Which biaxial strain in the (001) plane brings the density of Y3ZnTlP4 (P-43m) to 4.195 g/cm³, give or take 0.006 g/cm³? The calculations below, done with WC in SIESTA 5.4.2, settle it. Settings other than -1.6, -0.8, 0, +0.8 and +1.6 % could not be run, so only those values are covered.

At +0.8 %, the first calculation comes out at 4.146 g/cm³. Given that stretching a crystal usually lowers its density and that the result is too low, −0.8 % is next. That run returned 4.209 g/cm³.

With the target bracketed by −0.8 % and +0.8 %, a run at 0 % follows, giving 4.178 g/cm³. In the end no available setting works. The target, 4.195 g/cm³, lies between the results of the neighbouring settings −0.8 % and 0 %, and both fall outside the tolerance. −0.8 % is closest, at 4.209 g/cm³, and a straight-line estimate between the two puts the target near −0.44 %.

All runs in one place, in the order they were done:

| strain (%) | density (g/cm³) |
|---|---|
| 0.8 | 4.146 |
| −0.8 | 4.209 |
| 0 | 4.178 |